## Selecting crystals that contain selenium by their Young's modulus

The aim was to find which of 13 crystals that contain selenium has a Young's modulus of 39 GPa, within 1 GPa. Candidates were calculated one after another using PBE+D3(BJ) in the unnamed plane-wave code. Previous calculations give the volume per atom of all candidates. They are summarised in the table that follows.

| candidate | volume per atom (Å³) |
|---|---|
| TaSnSe4 (P-3m1) | 23.3 |
| In2SeS (P-6m2) | 27.9 |
| Al2GaInTeSe3 (Cm) | 27.1 |
| NbSeSBr2 (Cm) | 24.5 |
| Ge2SnSe3S3 (P31m) | 22.0 |
| HfSnSe2S2 (P2/m) | 23.9 |
| BiSbSe3 (C2/m) | 27.3 |
| TiSnSe4 (P2/m) | 23.4 |
| ReWSeS3 (P3m1) | 18.0 |
| Zr2TeSeS2 (Pm) | 24.4 |
| Ta2Mo2TeSe7 (P3m1) | 21.1 |
| HfSnSeS3 (C2/m) | 23.1 |
| Ga3InSeS3 (P3m1) | 23.4 |

In earlier results for crystals that contain selenium, crystals whose volume per atom is larger mostly have a lower Young's modulus. We rely on this trend when selecting candidates. For the first candidate, Ta2Mo2TeSe7, the Young's modulus came out as 79 GPa. To lower the result, the next candidate needed a larger volume per atom. In2SeS, with 27.9 Å³, gave 38 GPa. It is therefore the crystal that was looked for. The search required two runs.